**Screening crystals that contain aluminium for a target Young's modulus**

We have 9 crystals that contain aluminium. We want one with a Young's modulus of 54.98 GPa, give or take 6.00 GPa. Each candidate is calculated in turn, using SevenNet-0 in SevenNet 0.13.0. Each candidate's formation energy is known from earlier calculations. The table lists them.

```
candidate     structure  formation energy (eV/atom)
YSc4Al2N7            Cm                       -1.62
MnAlInCu           P4mm                       -0.07
AlRh          CsCl type                       -1.11
Al3NiRhIr          P3m1                       -0.92
Al2SbP            P-4m2                       -0.35
Y2Al2GaInN6          P1                       -1.02
SmMn2AlAs          I4mm                       -0.48
Al2Ga5Sb4As3        R3m                       -0.24
Ba2NbAlO6         Fm-3m                       -2.92
```

Here a rule from crystals that contain aluminium helps. As the formation energy goes up, the Young's modulus mostly goes down in these crystals. We choose accordingly.

Candidate one is AlRh, with a result of 146.37 GPa. Above the target, so the next candidate should have a higher formation energy. MnAlInCu, at -0.07 eV/atom, gives 49.88 GPa. This crystal is the one we were looking for.